### Tuning the mean nearest-neighbour distance of CoGe (C2/m) by biaxial strain in the (001) plane

To find the biaxial strain in the (001) plane at which CoGe (C2/m) had a mean nearest-neighbour distance of 2.3556 Å, within 0.0010 Å, a series of PBEsol calculations was run in VASP. Only the settings -2.4, -1.6, -0.8 and 0 % were available for the runs.

At 0 %, the first run gave 2.3652 Å. The value so far was too high. Since stretching a crystal usually moves its atoms apart, the next run used -0.8 %, which gave 2.3554 Å. This met the target within the tolerance, which concluded the search.